# Finding the pressure that gives Ge (diamond) the desired Grüneisen parameter

This section follows a search for the pressure that brings the Grüneisen parameter of Ge (diamond) to 0.427, with a tolerance of 0.010, based on PET-OMAD-S runs in UPET. Runs are available at 0, 1.5, 3, 4.5 and 6 GPa and at no other settings, which means the setting in question can only be one of these.

At 0 GPa, the first value obtained is 0.669. The first run sat at one end of the available settings, and its value came out too high. That left settings on one side only, so the search moved to 3 GPa, which gave 0.587. The result moved toward the target without reaching it, so the search goes on to 4.5 GPa, where the value is 0.511. A linear estimate from the last two results places the target near 6.2 GPa. The closest setting available is 6 GPa, where the value is 0.433. This satisfies the tolerance, and the search is complete.